The mean nearest-neighbour distance of GaSe (R3m) should come to 2.424 Å (tolerance 0.007 Å). The share of Se replaced by S is varied, and each setting is calculated with r2SCAN+D3(BJ) in the unnamed plane-wave code. Calculations are limited to 0, 25, 50, 75 and 100 %.

Starting at 25 %, the calculation gives 2.406 Å. Too low so far, and one run does not show which way to go. A second run at 75 % gives 2.344 Å. Drawing a straight line through the two latest results points to roughly 10 %. At 0 %, the nearest setting, the value is 2.443 Å. Between 0 % and 25 % the result passes 2.424 Å, yet both miss the tolerance. There is no setting in between. Best available: 25 %, giving 2.406 Å. By a straight line between the two, the target would be reached at roughly 13 %.